**Finding the pressure that gives KBrO3 (R3m) a target lattice parameter a**

Here we search for the pressure that brings the lattice parameter a of KBrO3 (R3m) to 5.83 Å within 0.01 Å, using r2SCAN in VASP. Keep in mind that runs are possible only at 0, 1.5, 3 and 4.5 GPa.

The first run, at 0 GPa, gives 5.95 Å. So far the result is too high. We know that pressure usually shortens the lattice parameters, and this tells us which side to move to. The next setting is 1.5 GPa, and it gives 5.89 Å. A straight line through the last two runs reaches the target at about 3.0 GPa. The nearest setting available is 3 GPa, and it gives 5.83 Å. That is within the tolerance, and the search ends here.